## Search over strain along [110] under uniaxial stress for a target transverse strain of ZnS (zinc blende)

Using GPAW with r2SCAN+D3(BJ), I looked for the strain along [110] under uniaxial stress at which the transverse strain of ZnS (zinc blende) came to 0.159 %, allowing a deviation of 0.030 %. Only the settings -1, -0.5, +0.5 and +1 % were available for runs, so I could not check anything in between.

My first run was at +0.5 %. It gave −0.152 %. Since a crystal that is stretched in one direction usually shrinks across it and the current value was too low, the next run went to −1 %. That run gave 0.297 %. A linear estimate from the previous two points gave about −0.54 %. I ran the nearest available setting, −0.5 %, which gave 0.148 %. The result was within the tolerance, which ended the search after three runs.